# Search among crystals of space group Cmmm that contain oxygen for a target volume per atom

The aim is to identify which of 11 crystals of space group Cmmm that contain oxygen has a volume per atom of 12.655 Å³ within 0.100 Å³. Candidates are calculated one after another with PET-OMAD-S in UPET.

The mean atomic mass of each candidate is already known and is listed in the following table.

| candidate | mean atomic mass (u) |
|---|---|
| NaSrTa2O6 | 56.85 |
| VWO4 | 49.80 |
| Ti4C3O | 30.44 |
| TiNbIr2O8 | 54.43 |
| BiPO4 | 50.66 |
| Zr2TiPb3O9 | 66.39 |
| MoSO | 48.00 |
| TaAlO4 | 45.32 |
| SnTeO4 | 51.72 |
| SnSeO4 | 43.61 |
| SnSO4 | 35.79 |

For crystals of space group Cmmm that contain oxygen, it is known from earlier results that a higher mean atomic mass is mostly accompanied by a larger volume per atom. This trend is used to select the next candidate.

As the first candidate, BiPO4 is calculated, and its volume per atom comes out as 11.595 Å³.

The last result falls short of the target. A candidate with a higher mean atomic mass is therefore calculated: NaSrTa2O6 (56.85 u), which yields 12.588 Å³.

The search ends here, since this crystal reaches the target of 12.655 Å³ within the tolerance after two runs.